Which of 14 crystals that contain titanium has a mean nearest-neighbour distance of 2.51 Å, within 0.04 Å? The mean nearest-neighbour distance is calculated with PET-OMAD-S in UPET, one candidate at a time. The table lists the known mean atomic mass of every candidate.

```
candidate          mean atomic mass (u)
TiRh2W (P4/mmm)                   109.4
TiAl2Cu (R3m)                      41.3
HfTi3O8 (Cmmm)                     37.5
Li2TiWO6 (R3)                      34.2
TiWO5 (Pmc2_1)                     44.5
Cs2TiCl6 (Fm-3m)                   58.5
MgTiAu2Ge2 (R3m)                  101.9
TiPtSiGe (Pm)                      85.9
Ti3Al2W3C4 (P3m1)                  66.4
Ti2GeO6 (C222)                     29.4
TiTaC2 (Pmm2)                      63.2
BaTiO3 (Amm2)                      46.6
TiSi (rock salt)                   38.0
TiTaAlW (F-43m)                   109.9
```

Among crystals that contain titanium, a higher mean atomic mass has mostly gone with a larger mean nearest-neighbour distance in earlier results, and the search uses this as a guide.

1. The calculation for TiRh2W comes first and yields 2.69 Å.
2. To lower the result, a crystal with a lower mean atomic mass is taken: MgTiAu2Ge2 (101.9 u). Its result is 2.62 Å.
3. A linear estimate from the last two results points to a mean atomic mass of about 90.1 u. The closest remaining candidate is TiPtSiGe, at 85.9 u, which gives 2.53 Å.

This crystal meets the target of 2.51 Å within the tolerance and is the one that was looked for.